**On the biaxial strain in the (0001) plane required for a chosen Drude plasma energy in Y2C (R-3m)**

For Y2C (R-3m), the Drude plasma energy is to be brought to 2.938 eV, within 0.020 eV, by varying the biaxial strain in the (0001) plane. Calculations with PBEsol in the unnamed code supply the values. No setting other than -3, -2, -1 and 0 % is available for a run.

Starting at 0 %, the calculation returns 2.564 eV.

A value too low at the extreme setting leaves settings on one side only. Of these, −1 % comes next. Its result is 2.688 eV.

By a linear estimate from the two most recent runs, the target lies at about −3.0 %. At −3 %, the nearest available setting, the result is 2.943 eV.

This meets the tolerance. The search is complete.